# Screening crystals of space group P4/mmm for a target formation energy

The question was which of 13 crystals of space group P4/mmm had a formation energy of -2.96 eV/atom, within 0.10 eV/atom. The formation energy was calculated with rSCAN in VASP 6.6.1, one candidate at a time. For every candidate, the mean atomic mass had been known beforehand. The values are given below.

| candidate | mean atomic mass (u) |
|---|---|
| ZrTiPb2O6 | 65 |
| YGaN2 | 47 |
| Ca2ScNbO6 | 31 |
| CaTi2PbO6 | 44 |
| CsSnIBr2 | 108 |
| Cd2SeS | 84 |
| V3Re | 85 |
| LaSnPb2 | 168 |
| Ti3GeSnC3 | 46 |
| Sn2SeS | 87 |
| BaZrGa2O6 | 46 |
| TaWC2 | 97 |
| LaYAl2O6 | 38 |

Among crystals of space group P4/mmm, a higher mean atomic mass had mostly gone with a higher formation energy in earlier results. The choice of candidates followed this trend.

The search began with LaYAl2O6, which gave -3.65 eV/atom. The result fell short of the target, and a candidate with a higher mean atomic mass was chosen, ZrTiPb2O6 at 65 u. This gave -2.64 eV/atom. A straight line through the last two results put the target at a mean atomic mass of about 56 u. Of the candidates left, YGaN2 came nearest, at 47 u, and it gave -0.84 eV/atom. The result for YGaN2 moved away from the target, against the rule of thumb, so the mean atomic mass was not all that counted. The search went on. Since the result was too high, the search moved to CaTi2PbO6, a crystal with a lower mean atomic mass of 44 u. Its value was -3.00 eV/atom. This crystal was therefore the one sought, and the search ended after four runs.